This record asks which of 12 crystals of space group R3 has a Young's modulus of 34.28 GPa, to within 7.00 GPa. The Young's modulus is calculated for one candidate at a time with SevenNet-0+D3(BJ) in SevenNet. The table below lists the formation energy of each candidate, taken from earlier calculations.

| candidate | formation energy (eV/atom) |
|---|---|
| In6BSb7 | 0.085 |
| AlIn6Sb7 | -0.043 |
| Mg2GeSnO6 | -2.238 |
| LaGa2BiO6 | -2.212 |
| In3BiO6 | -1.573 |
| MgHf2ZnO6 | -2.989 |
| Mg2SiSnO6 | -2.498 |
| AlGa2InO6 | -2.135 |
| Mg2SiGeO6 | -2.547 |
| Sr2CaGa3Ge3H3 | -0.530 |
| LuIn3O6 | -2.196 |
| ScGa2BiO6 | -2.169 |

Among crystals of space group R3, a higher formation energy has mostly gone with a lower Young's modulus in earlier results. The search used this as a guide.

1. Starting with LuIn3O6, the calculated Young's modulus is 150.38 GPa.
2. As the result exceeds the target, the next candidate has a higher formation energy. Sr2CaGa3Ge3H3 (-0.530 eV/atom) yields 43.33 GPa.
3. Taking the last two results as points on a straight line places the target at a formation energy near -0.389 eV/atom. With -0.043 eV/atom, AlIn6Sb7 is the nearest remaining candidate. It gives 31.86 GPa.

The result lies within the tolerance, which makes this the crystal being looked for.